Exercise: screening crystals of three elements for a chosen effective electron mass

Using PBEsol+D3(BJ) in SIESTA, I calculate the effective electron mass of 12 crystals of three elements one by one until one comes to 0.11 mₑ, within 0.02 mₑ. Before starting, I list the minimum direct gap of the candidates, which earlier calculations have already provided.

```
candidate,structure,minimum direct gap (eV)
Al3Sb2As,I-4m2,0.99
Al2SbAs,R3m,0.59
Ca2MgO3,P-3m1,4.49
MgCd4Se5,I-4m2,1.01
LuAl3O6,R3,5.02
MgSnO3,R32,2.11
Cs4SeS4,P-43m,1.55
In3BP4,P-43m,1.02
MgGeO3,C2/c,2.56
Al5As2P3,R3m,2.22
Zn5SeS4,I-4m2,2.14
Zn5Se2S3,R3m,1.82
```

To pick candidates, I rely on what earlier results show for crystals of three elements: those with a larger minimum direct gap mostly have a larger effective electron mass.

1. The first candidate is In3BP4, and its effective electron mass comes out as 0.27 mₑ.
2. The result is above the target. I therefore choose Al2SbAs, with a smaller minimum direct gap of 0.59 eV, and get 0.11 mₑ.

It matches the target of 0.11 mₑ within the tolerance, so this is the crystal I was looking for.